We screened 13 crystals that contain titanium for an elastic constant C33 of 218.2 GPa, within 10.0 GPa, by calculating one candidate at a time with PET-OMat-S in UPET.

Earlier calculations had provided the mean nearest-neighbour distance for every candidate, as summarised in the following table.

| candidate | mean nearest-neighbour distance (Å) |
|---|---|
| Li2TiAu (P4/mmm) | 2.68 |
| Ti3AlRu2 (P4/mmm) | 2.67 |
| HfTi2V2N5 (R-3m) | 2.12 |
| TiNb3Co8 (P-4m2) | 2.49 |
| TiCo6W (P-6m2) | 2.49 |
| Li2ScTiRh4 (R-3m) | 2.58 |
| Ti5Co11 (P4mm) | 2.48 |
| Ti2TaRu4Mo (P4/mmm) | 2.69 |
| Ti2CuAg (P4mm) | 2.70 |
| TiTa2CN2 (P-6m2) | 2.21 |
| Ti2NiCu (P4/nmm) | 2.55 |
| Ti2TaAl12Mo (P4/mmm) | 2.71 |
| TiWN (P3m1) | 2.10 |

For crystals that contain titanium, earlier results indicated that the elastic constant C33 was mostly lower when the mean nearest-neighbour distance was larger. The choice of candidates followed this trend. We began with Li2TiAu, which gave 67.7 GPa. As the result was too low, Ti5Co11 followed, with a smaller mean nearest-neighbour distance of 2.48 Å. It gave 217.9 GPa. This crystal was therefore identified as the one sought, and the search ended after two runs.